At which pressure does Na2ScBiSb (P4/nmm) have a change in volume per atom of −2.16 %, within 0.30 %? The calculations below, done with PET-OMAD-S in UPET, answer this. We can only run the calculations at 0.5, 1, 1.5 and 2 GPa.

The first setting is 2 GPa. The result is −7.63 %. With the first run at the limit of the range giving a value that was too low, every remaining setting lies on one side of it. Next in line was 1.5 GPa, which gave −6.10 %. From a straight line through the last two points, the target falls at about 0.21 GPa. At 0.5 GPa, the nearest setting, the result is −2.32 %. The result is within the tolerance. The search is finished after three runs.